We require a crystal, from 8 films that contain gallium, whose ionisation energy is 5.51 eV (tolerance 0.08 eV). Each candidate is calculated in turn with SIESTA 5.4.2 at the LDA level. The geometries used here are those obtained from an earlier relaxation with PBEsol.

Values of band gap from earlier calculations are available for all candidates and are given here.

| candidate | crystal structure | film | band gap (eV) |
|---|---|---|---|
| AlGaAsN(11-20) | P3m1 | 10.6 Å | 0.339 |
| AlGaHgO4(11-20) | R3m | 6.3 Å | 1.589 |
| Ga3In2P5(11-20) | R3m | 4.0 Å | 1.770 |
| Ga2AsCl(100) | Pmn2_1 | 8.0 Å | 1.228 |
| MgAlGaO4(11-20) | R3m | 4.7 Å | 2.746 |
| Ga2InP3(100) | I-4m2 | 7.9 Å | 1.023 |
| Al2GaP3(100) | I-4m2 | 7.7 Å | 1.224 |
| GaSb(110) | zinc blende | 8.6 Å | 0.542 |

Among films that contain gallium, a larger band gap has generally gone with a higher ionisation energy in earlier results, and the search is steered accordingly.

The first candidate is AlGaAsN(11-20), with an ionisation energy of 4.58 eV. The value falls short of the target. We therefore moved to Ga2AsCl(100), whose band gap is larger at 1.228 eV, and obtained 5.38 eV. Next comes AlGaHgO4(11-20), chosen for its larger band gap of 1.589 eV because the last result was too low, and it yields 6.66 eV. Search closed after three runs. On the results to date and the rule used to guide the search, the required crystal should have a band gap between 1.228 eV and 1.589 eV. None of the candidates not yet tried falls within that range. The nearest result was that of Ga2AsCl(100), at 5.38 eV.